We look for the strain along [1-100] under uniaxial stress that brings the transverse strain of SnSeS (R3m) to 0.252 %, to within 0.040 %, calculating with SevenNet-0 in SevenNet 0.13.0. The settings available for the runs were -1.6, -0.8, +0.8 and +1.6 %, and no others.

Starting with +0.8 %, we get -0.226 %.

The value so far is too low. Since a crystal that is stretched in one direction usually shrinks across it, the next setting should lie on the side that corrects this, so we try -1.6 %, which gives 0.462 %.

From the last two runs, a linear estimate gives about -0.87 %. We take the nearest available setting, -0.8 %, and obtain 0.230 %.

The result is within the tolerance, so the search is complete after three runs in total.